The question here concerns MgSc6HfO12 (C2): for what share of Sc replaced by In is its formation energy equal to -2.4969 eV/atom, within 0.0700 eV/atom? I address it with PBE, as implemented in Quantum ESPRESSO. The available data are limited to the settings 0, 33.3, 50, 83.3 and 100 %.

I started the search at 100 %, where the value comes out as -1.8024 eV/atom. I began at one end of the range of settings, and the result there was too high. All remaining candidates lie on the opposite side, so the second run uses 50 %. It gives -2.5412 eV/atom. The result falls within the tolerance, and two runs were enough to reach it. If I interpolate between the runs, the value -2.4969 eV/atom itself corresponds to about 53.0 %.